Using VASP with SCAN, we calculate the transverse speed of sound of one candidate at a time until one of the 9 crystals with the rock-salt structure comes within 0.100 km/s of 2.246 km/s. The following table gives the mean nearest-neighbour distance for each candidate, as obtained in earlier calculations.

| candidate | mean nearest-neighbour distance (Å) |
|---|---|
| LiF | 1.99 |
| RbF | 2.81 |
| InN | 2.33 |
| TaN | 2.19 |
| ZrC | 2.35 |
| HfN | 2.25 |
| PbTe | 3.25 |
| SnSe | 3.00 |
| TaC | 2.22 |

Earlier results for crystals with the rock-salt structure show that those with a larger mean nearest-neighbour distance mostly have a lower transverse speed of sound. We use this to guide the choice. We begin with ZrC, which gives 5.109 km/s. Since we are above the target, we move to a larger mean nearest-neighbour distance. The candidate is PbTe (3.25 Å), and it gives 1.820 km/s. A linear estimate from the last two results points to a mean nearest-neighbour distance near 3.13 Å. The closest remaining candidate is SnSe (3.00 Å), which gives 2.300 km/s. This crystal is the one we were looking for, since its result lies within the tolerance of the target.